Among 10 crystals of space group Pmmm that contain silicon, one with a Young's modulus of 253.42 GPa (tolerance 8.00 GPa) is sought. Candidates are calculated one after the other with SevenNet-l3i5 in SevenNet. Previous calculations have established the formation energy of each candidate. These values are collected here.

| candidate | formation energy (eV/atom) |
|---|---|
| Co3Pd3Si2 | −0.31 |
| SiGePb2O8 | −1.31 |
| Hf2SiSnO8 | −2.67 |
| Pd2Pt2SiGe | −0.59 |
| ZrSiGe2O8 | −2.12 |
| SiGeSn2O8 | −1.77 |
| HfTi2SiO8 | −2.92 |
| ZrTi3Si4 | −0.53 |
| Cu3Pd3Si2 | −0.30 |
| TaW3Si8 | −0.38 |

Since earlier results for crystals of space group Pmmm that contain silicon show that a higher formation energy mostly goes with a lower Young's modulus, the formation energy serves as a guide in this search.

1. We start with Pd2Pt2SiGe, which gives 79.91 GPa.
2. Since the value is too low, the next candidate is Hf2SiSnO8, with a lower formation energy of −2.67 eV/atom. Its result is 254.42 GPa.

This is the crystal that was looked for, so the search ends here.